The question was at which thickness of a film with (001) faces the density of states near the Fermi level of W2MoSi6 (Immm) reaches 0.35 states/eV per atom, within 0.03 states/eV per atom. We answered it with PBE calculations in VASP. Calculations could be set up at 4.8, 9.7, 14.5 and 19.4 Å and at no other settings.

Starting at 4.8 Å, we obtained 0.89 states/eV per atom. After the first run at the end of the range gave too high a value, the only settings left were on one side of it. We ran 9.7 Å next. The result was 0.51 states/eV per atom. The change was in the right direction and not large enough, so the next run went further, to 14.5 Å, giving 0.44 states/eV per atom. The step had been in the right direction but too small. A run further on, at 19.4 Å, gave 0.35 states/eV per atom. That result met the target of 0.35 states/eV per atom, and no further runs were made.